For SnPbP2 (R3m), the question was at which biaxial strain in the (0001) plane its mean nearest-neighbour distance would equal 2.5857 Å, within 0.0020 Å. It was answered with r2SCAN+D3(BJ) calculations run in VASP. The calculations could be set up only at the following settings: 0, +1.5, +3 and +4.5 %.

At 0 %, the first result was 2.5545 Å.

The last value was too low. The next setting, +3 %, was taken from the side indicated by the fact that stretching a crystal usually moves its atoms apart, and the run gave 2.5755 Å.

A straight line through the last two runs reached the target at about +4.5 %. The nearest available setting was +4.5 %, which gave 2.5862 Å.

That value was close enough to 2.5857 Å, and the search stopped there, having taken three runs.